For MnCrSe2 (P-3m1), the volume per atom depends on pressure. The aim is a value of 17.273 Å³, within 0.100 Å³. The calculations are done with PBE in GPAW 26.7.0. The settings at which a calculation may be performed are restricted to 0, 2.5, 5 and 10 GPa.

Start at 0 GPa. The result is 18.427 Å³.

So far the result was too high. It is known that pressure lowers the volume per atom. That pointed to 2.5 GPa as the next setting. The run gave 17.776 Å³.

The last two runs give a straight line. That line hits the target at roughly 4.4 GPa. So the next run is at 5 GPa. It yields 17.247 Å³.

The value is close enough to the target. No further runs are needed.